Search over biaxial strain in the (11-20) plane for Ge3N4 (P6_3/m): the minimum direct gap should come to 2.04 eV within 0.02 eV. Calculations: PBEsol, VASP. The available settings are 0, +1, +2 and +3 %, and no runs can be made at other values.

Initial setting 0 % gives 2.13 eV. First run at an extreme setting: the value is too high. All remaining settings lie on one side of it. Next is +2 %, with a result of 1.91 eV.

From a linear estimate, the target lies at about +0.8 %. Running the nearest setting, +1 %: 2.03 eV. That is near enough to 2.04 eV, so the search ends after three runs.

Each run from the text above is listed below in the sequence in which it was done.

| strain (%) | minimum direct gap (eV) |
|---|---|
| 0 | 2.13 |
| 2 | 1.91 |
| 1 | 2.03 |